I ask which of 13 crystals that contain cobalt has a maximum zone-centre phonon frequency without LO shift of 230.71 cm⁻¹, within 10.00 cm⁻¹, and calculate the maximum zone-centre phonon frequency without LO shift one candidate at a time with PBEsol in the unnamed plane-wave code.

Each candidate's mean atomic mass is known in advance, as listed in the following table.

```
candidate    structure  mean atomic mass (u)
FeCo3Ge           Cmcm                    61
Nb5Co4W         P4/mmm                    88
Li2CdCo6Si3       Cmmm                    47
Al3CoNiRu         P3m1                    50
CoPt2Rh           C2/m                   138
CoMo            P4/mmm                    77
CoSi2         fluorite                    38
GaFe2Co          F-43m                    60
Al2CoAu        Heusler                    77
SrCoGe2O6         C2/c                    39
NaCoO2            R-3m                    28
VCo2WSi2        Pmc2_1                    68
MnCo5Ni2        I4/mmm                    58
```

Since earlier results for crystals that contain cobalt mostly pair a higher mean atomic mass with a lower maximum zone-centre phonon frequency without LO shift, I use the mean atomic mass to pick which candidate to try.

I start with Nb5Co4W, whose maximum zone-centre phonon frequency without LO shift comes out as 255.53 cm⁻¹.

The value lies above the target, so I select CoPt2Rh, with a higher mean atomic mass of 138 u. I find 232.26 cm⁻¹.

This crystal matches the target of 230.71 cm⁻¹ within the tolerance, so it is the one I was looking for. The search took two runs.